Reaching a set lattice parameter c in Ga2S3 (Cc) by varying the pressure

Goal: find the pressure at which Ga2S3 (Cc) has a lattice parameter c of 6.85 Å (±0.01 Å). All runs used PBEsol in the unnamed code. Runs are only available at 0, 2, 4 and 8 GPa.

First run at 0 GPa, result 7.00 Å.

The value is too high, and since pressure usually shortens the lattice parameters, the next run uses 2 GPa. It gives 6.92 Å.

A straight line through the last two runs reaches the target at about 3.8 GPa. The nearest available setting is 4 GPa, which gives 6.86 Å.

That is within the tolerance, so the search stops here.